The lattice parameter a of CdO (rock salt) is to be brought to 4.788 Å, within 0.030 Å. The required share of Cd replaced by Mg is found by runs with CHGNet 0.3.0, done in the chgnet package. No settings other than 0, 25, 50, 75 and 100 % can be used for the runs.

At 100 %, a first value of 4.257 Å is obtained.

Too low a value was returned by the first run. That run had been made at an extreme setting. For this reason the remaining candidates all lie on one side, and 50 % is taken next. The result is 4.577 Å.

The last two runs are joined by a straight line. It meets the target at about 17 %. At 25 %, the nearest setting, 4.687 Å is found.

By a linear estimate, about 2 % is needed. This is rounded to 0 %. There, 4.779 Å is obtained.

With this, the tolerance is met after four runs. No further runs are made.